## Finding a crystal with a chosen density of states near the Fermi level among crystals of space group I4mm that contain germanium

Which of 8 crystals of space group I4mm that contain germanium has a density of states near the Fermi level of 0.606 states/eV per atom, within 0.020 states/eV per atom? To find out, I calculated the density of states near the Fermi level with PBE in SIESTA for one candidate after another.

Here are the candidates with their volume per atom, as found in earlier calculations:

```
candidate  volume per atom (Å³)
NbW2Si5Ge                 14.37
BaNi2GeSn                 21.95
BaNi2GePb                 22.83
WSiGe                     14.69
W2MoSi5Ge                 14.03
TiW2Si5Ge                 14.22
BaInNi2Ge                 22.00
BaNi2SiGe                 20.10
```

Among crystals of space group I4mm that contain germanium, the earlier calculations mostly pair a larger volume per atom with a higher density of states near the Fermi level. I applied this rule only to crystals of space group I4mm that contain germanium when choosing the next candidate. I calculated WSiGe first. The result was 0.184 states/eV per atom. To bring the value up, I turned to a crystal with a larger volume per atom. That was BaNi2GeSn, at 21.95 Å³, which gave 0.711 states/eV per atom. Following a straight line through the last two results leads to a volume per atom of about 20.50 Å³. I ran BaNi2SiGe, the nearest remaining candidate at 20.10 Å³, and obtained 0.614 states/eV per atom. Since this result is within the tolerance, I stopped here. This is the crystal the search was for.